**Choosing the biaxial strain in the (001) plane for a set maximum zone-centre phonon frequency without LO shift in BaTiO3 (P4mm)**

At which biaxial strain in the (001) plane does the maximum zone-centre phonon frequency without LO shift of BaTiO3 (P4mm) reach 537.0 cm⁻¹, within 3.0 cm⁻¹? Calculations with PBEsol in Quantum ESPRESSO answer this. Results can be obtained at -1.5, -0.75, 0, +0.75 and +1.5 % only.

The search begins at -1.5 %, which gives 553.6 cm⁻¹. The first run used a setting at one end of the range. Its value was too high. Only settings on one side remain. The next run uses 0 %. It gives 523.4 cm⁻¹. Joined by a straight line, the last two runs reach the target at about -0.68 %. So the next run is at -0.75 %, the nearest setting available. It gives 537.3 cm⁻¹. This is within the tolerance of the target. The search ends with three runs in total.